Which of the crystals that contain strontium has the wanted bulk modulus

The question is which of 11 crystals that contain strontium has a bulk modulus of 89.2 GPa, within 3.0 GPa. We calculate the bulk modulus one candidate at a time, with rigid-ion Morse in LAMMPS.

Earlier calculations give the mean nearest-neighbour distance of each candidate, as listed below.

```
candidate,structure,mean nearest-neighbour distance (Å)
BaSrGe2O6,P4/mmm,2.0831
Sr2Li2Mg2O5,P-3m1,2.2114
SrSc2ZrO6,Pmc2_1,2.1265
Ba2SrSn3O9,P-3m1,2.2209
BaSr2Ti3O9,P-3m1,2.1335
BaSrZr2O6,Pmma,2.2362
Sr2ZrSnO6,C2/m,2.1592
SrMgO2,R-3m,2.2924
SrCaZr2O6,P4/mmm,2.2388
Sr2CaO3,P-3m1,2.4906
Sr2TiSnO6,Fm-3m,2.1378
```

For crystals that contain strontium, earlier results suggest that where the mean nearest-neighbour distance is larger, the bulk modulus is mostly lower. That points us toward the next candidate.

1. The search begins with SrCaZr2O6, whose bulk modulus turns out to be 183.6 GPa.
2. The result exceeds the target. Next comes Sr2CaO3, with a larger mean nearest-neighbour distance of 2.4906 Å, and it gives 88.2 GPa.

With this crystal the target of 89.2 GPa is met, and the search ends after two runs.